Maximum zone-centre phonon frequency without LO shift among crystals with the wurtzite structure

This search looks for a crystal among 13 crystals with the wurtzite structure whose maximum zone-centre phonon frequency without LO shift comes to 463.1 cm⁻¹, to within 20.0 cm⁻¹. Each is calculated in turn with CHGNet 0.3.0 in the chgnet package.

For each candidate, volume per atom is already known from earlier calculations:

```
candidate  volume per atom (Å³)
GaP                       20.82
SiC                       10.51
HgS                       26.99
HgSe                      30.83
SiSn                      27.76
LiCl                      21.57
ZnS                       20.28
CdS                       26.23
LiBr                      25.70
CuH                        8.06
ZnO                       12.40
InAs                      29.73
LiF                       10.60
```

The choice follows a trend seen before in crystals with the wurtzite structure. A larger volume per atom there mostly means a lower maximum zone-centre phonon frequency without LO shift.

LiCl is run first and gives 290.2 cm⁻¹. This lies below the target. A crystal with a smaller volume per atom is tried next: ZnS, at 20.28 Å³. The result is 249.8 cm⁻¹. ZnS breaks the rule of thumb. Other factors besides volume per atom matter here. Result too low. Next candidate ZnO, volume per atom 12.40 Å³, smaller than before. Result 473.3 cm⁻¹. Match found after three runs: this is the crystal that was sought.